At what biaxial strain in the (0001) plane does the Fermi velocity of Ag (P6_3/mmc) reach 13.64 ×10⁵ m/s, within 0.01 ×10⁵ m/s? We answer this with calculations using PBEsol in VASP 6.6.1. Only the following settings are available for runs: -1.2, 0, +1.2 and +2.4 %.

The run at 0 % comes first and gives 13.53 ×10⁵ m/s. We are below the target and do not yet know in which direction the value rises, so a second run is made at -1.2 %. It yields 13.64 ×10⁵ m/s. Since this is within the tolerance, the search is finished after two runs.